Target: a volume per atom of 17.67 Å³ for Ge3C (P3m1), within 0.05 Å³. To get there, the biaxial strain in the (0001) plane is changed and each run is calculated in VASP with PBE. Calculations are limited to -1.6, -0.8, 0, +0.8 and +1.6 %.

Beginning with +1.6 %, the value comes out at 18.18 Å³.

So far the value is too high. Known from physics: stretching a crystal usually gives it more volume. Next run uses 0 % and gives 17.70 Å³.

Close enough to 17.67 Å³. Stopped after two runs.